## Using biaxial strain in the (0001) plane to steer CsPt2Se3 (R-3m) toward a chosen band gap

At which biaxial strain in the (0001) plane does the band gap of CsPt2Se3 (R-3m) reach 1.056 eV, within 0.004 eV? We answer this with PBE calculations in CP2K 2026.2. Only the settings -0.5, 0, +0.5 and +1 % are available, so the search is limited to these values.

At 0 %, the first result is 1.027 eV. That is too low. One run does not show which way to go, so a second run follows at +0.5 %. It gives 1.001 eV. A straight line through the last two runs reaches the target at about -0.56 %. The nearest available setting is -0.5 %, which gives 1.057 eV. This meets the target of 1.056 eV within the tolerance. The search is complete.